Among 12 crystals that contain germanium, we search for one whose effective electron mass equals 0.666 mₑ to within 0.020 mₑ. Each candidate is calculated in turn with r2SCAN+D3(BJ) in the unnamed plane-wave code. Each candidate's band gap is known from earlier calculations. These values are shown below.

| candidate | structure | band gap (eV) |
|---|---|---|
| Al2Ga2GeSb2Te | C2 | 1.008 |
| SiGeS4 | Pccm | 2.501 |
| GeSnS4 | I4_1/a | 1.416 |
| ZrGeO4 | I4_1/amd | 5.164 |
| Zn2SiGeSe6 | R3 | 0.587 |
| Si3GeO8 | C2/m | 4.999 |
| Zn4SiGe3N8 | P1 | 2.482 |
| GeSn2N4 | P2_1/m | 1.042 |
| Ge2As2O | Cmc2_1 | 0.921 |
| GeSnSe2S2 | P3m1 | 0.322 |
| InGeTe3 | R-3 | 0.899 |
| GeSn2Se5S | Cm | 0.627 |

Earlier results for crystals that contain germanium show that those with a larger band gap mostly have a larger effective electron mass. This trend guides the choice among the candidates. The search starts with GeSnS4, whose effective electron mass is found to be 0.235 mₑ. As the value is too low, the next candidate should have a larger band gap. For Si3GeO8, with 4.999 eV, the calculation gives 0.474 mₑ. Being below the target, this result leads us to ZrGeO4, which has a larger band gap of 5.164 eV. The calculation returns 0.670 mₑ. That crystal meets the target within the tolerance, so the search concludes here, having taken three runs.